Target for SrIr2 (cubic Laves): a strain normal to the plane of −3.2 %, within 0.4 %. I change the biaxial strain in the (001) plane and calculate each setting with PET-MAD-S 1.6 in UPET. The settings open to me are -3, -1.5, +1.5 and +3 %, and nothing else.

I started at +1.5 % and got −1.6 %. Result is too high. From physics, a crystal that is stretched in a plane usually gets thinner across it. Next I ran +3 %, and it gave −3.2 %. That matches −3.2 % within tolerance. Done.